The question here is which strain along [001] under uniaxial stress sets the minimum direct gap of PtS (P4_2/mmc) to 0.58 eV, within 0.01 eV, and we answer it with LDA calculations in FLEUR. For the structures, we rely on a prior relaxation with PBEsol. Calculations are possible at -2.25, -1.5, -0.75 and 0 % and at no intermediate or further settings.

The first run, at 0 %, gives 0.49 eV. A first result below the target at the outermost setting leaves only one direction open. The search therefore turns to -0.75 % and finds 0.54 eV. A straight line through the last two runs reaches the target at about -1.35 %. The nearest available setting is -1.5 %, and it gives 0.58 eV. This is close enough to the target of 0.58 eV, which ends the search after three runs.